## Matching of a target minimum direct gap within a set of crystals of space group Cm

Calculations with PBE0@PBE in GPAW 26.7.0 are used to find, among 14 crystals of space group Cm, a crystal whose minimum direct gap equals 4.539 eV to within 0.100 eV. Only one candidate is calculated at a time. The crystal structures were relaxed beforehand with PBEsol. The candidates are listed below together with their mean atomic masses, which are known in advance.

```
candidate    mean atomic mass (u)
GaIn2As2P                   80.03
MgAl4SnN6                   27.92
AlGaInSb3                   96.13
Mg3Cd3Te5Se                 93.93
ZrHfW2N4O4                  63.12
Ga6SbAs2P3                  65.24
Ga5InAs6                    76.08
Mg2ZnHgTe4                 103.12
NaPTeH2O3                   28.95
AlGa7As5P3                  61.41
RbPTeH2O3                   36.76
AlInO3                      37.96
Mg3Hg3Se2S4                 80.07
Zn4Se3S                     66.31
```

In earlier results for crystals of space group Cm, the mean atomic mass and the minimum direct gap mostly change in opposite directions. This relation, limited to crystals of space group Cm, served as a guide in the search.

Starting with RbPTeH2O3, a value of 4.729 eV is obtained.

Since the value is too high, the search moves to a higher mean atomic mass. For AlInO3, with 37.96 u, 4.475 eV is obtained.

For AlInO3, the calculated 4.475 eV meets the target of 4.539 eV, so no further candidates are calculated.